For ZrHf5N6 (P-6m2), I searched for the pressure that gives a lattice parameter a of 3.098 Å within 0.003 Å, using calculations with r2SCAN in GPAW 26.7.0. Only 0, 4, 8 and 16 GPa could be used as settings in my runs.

For a starting point I chose 0 GPa. This gave 3.152 Å.

Because pressure usually shortens the lattice parameters, and my value was too high, I tried 4 GPa next and obtained 3.137 Å.

Using the last two runs for a linear estimate, I expected the target at roughly 14.4 GPa. At 16 GPa, the closest setting I had, the result was 3.098 Å.

Because this result is within the tolerance of the target, I did not need any further runs.

I have collected every run in the following table, keeping the order in which they were done.

```
pressure (GPa)  a (Å)
0               3.152
4               3.137
16              3.098
```